Which of 17 crystals that contain tungsten has a mean nearest-neighbour distance of 2.52 Å, within 0.03 Å? To answer this, the mean nearest-neighbour distance is computed for each candidate in turn, with r2SCAN in GPAW. The mean atomic mass of each candidate is already known and is listed below.

```
candidate,structure,mean atomic mass (u)
WMoPb2O8,I-4,68.52
TaW2Mo,Pmmm,161.15
HfWO5,I4mm,63.19
TiVWC2,R3m,61.33
RbWAs2F,P4/mmm,87.63
WP,I4_1md,107.41
TaWSi2,R-3m,105.24
Ti2AlW2C3,P3m1,65.80
WMo2N3,P-3m1,69.63
TaWC2,Pmm2,97.20
HfNbW2Si4,Pmm2,93.93
W2Mo,Cmme,154.54
TiWN,Cm,81.90
V2W2BC3,Cm,64.55
TiRu2W,P4/mmm,108.46
TaWMo2Si8,Pmmm,65.11
VWCN,P2/m,65.20
```

Previous results for crystals that contain tungsten show mean atomic mass and mean nearest-neighbour distance rising together in most cases, those with a higher mean atomic mass having a larger mean nearest-neighbour distance. This was used to direct the search. For the first candidate, W2Mo, the mean nearest-neighbour distance comes out as 2.73 Å. This result is too high, so a crystal with a lower mean atomic mass is taken next: TiRu2W, with 108.46 u. It gives 2.64 Å. The value exceeds the target. The next candidate therefore has a lower mean atomic mass: TaWC2, at 97.20 u, which gives 2.21 Å. By a straight line through the last two points, the target corresponds to a mean atomic mass of about 105.32 u. TaWSi2, with 105.24 u, is the closest of the remaining crystals and gives 2.52 Å. As the result lies within the tolerance, the search ended with this crystal.